Finding the strain along [0001] under uniaxial stress that gives CdZnS2 (P3m1) a target volume per atom

The task is to find the strain along [0001] under uniaxial stress at which CdZnS2 (P3m1) has a volume per atom of 21.75 Å³, to within 0.01 Å³. The calculations use PBEsol in GPAW. We can only run the calculation at the following settings: -1, 0, +1 and +2 %.

At 0 %, the starting point, the result is 21.82 Å³. The current value is too high, and since stretching a crystal usually gives it more volume, we choose −1 % for the next run. It yields 21.74 Å³. That is within the tolerance, and the search ends here. By interpolation, the setting for exactly 21.75 Å³ is about −0.87 %.